Goal: find which of 9 crystals of the Cu3Au type that contain molybdenum has a lattice parameter a of 3.8680 Å, within 0.0060 Å. Candidates are calculated one at a time with PET-OMat-S in UPET.

For guidance, the table gives the mean atomic mass of every candidate, already known.

```
candidate,mean atomic mass (u)
Cd3Mo,108.30
NiMo3,86.64
CuMo3,87.85
AlMo3,78.71
Zn3Mo,73.02
Ru3Mo,99.79
AgMo3,98.93
PtMo3,120.73
Co3Mo,68.19
```

The choice is guided by earlier results for crystals of the Cu3Au type that contain molybdenum: there, a higher mean atomic mass mostly means a larger lattice parameter a.

The first candidate is AlMo3, with a lattice parameter a of 3.9556 Å. Since the value is too high, we pick Co3Mo, whose mean atomic mass is lower at 68.19 u. The result is 3.5813 Å. The last two results, joined by a straight line, point to a mean atomic mass near 76.25 u. Among those left, Zn3Mo at 73.02 u is closest, and it gives 3.8670 Å. That matches the target of 3.8680 Å, so this crystal is the one sought. The search ends after three runs.